Screening crystals of space group Pnma that contain iodine for a target formation energy

Among 9 crystals of space group Pnma that contain iodine, which one has a formation energy equal to -1.22 eV/atom, to within 0.06 eV/atom? We answer this by calculating the formation energy of candidates in turn, using PBEsol in VASP.

The table below gives the volume per atom of each candidate, taken from earlier calculations.

| candidate | volume per atom (Å³) |
|---|---|
| CsCaI3 | 42.457 |
| RbBaI3 | 45.395 |
| CsSnI3 | 42.806 |
| SbSeI | 33.322 |
| CsBaI3 | 48.289 |
| BiSI | 29.888 |
| RbCaI3 | 40.408 |
| Li2HIO | 18.657 |
| Ag2HIO | 20.091 |

For crystals of space group Pnma that contain iodine, earlier results indicate that the formation energy is mostly lower where the volume per atom is larger. We let this steer the search. Starting with SbSeI, the calculation gives -0.41 eV/atom. Since the value is too high, we choose CsBaI3, with a larger volume per atom of 48.289 Å³, and obtain -1.89 eV/atom. A linear estimate from the last two results points to a volume per atom of roughly 41.513 Å³. Among those not yet tried, CsCaI3 lies nearest with 42.457 Å³, and we obtain -1.81 eV/atom. To bring the value up, we move to RbCaI3, whose volume per atom of 40.408 Å³ is smaller. Its result is -1.77 eV/atom. The search closes without a result. Both the rule used to choose candidates and the values computed so far point to a volume per atom in the interval from 33.322 Å³ to 40.408 Å³, and no candidate left untested lies in it. Of the crystals examined, RbCaI3 came closest, at -1.77 eV/atom.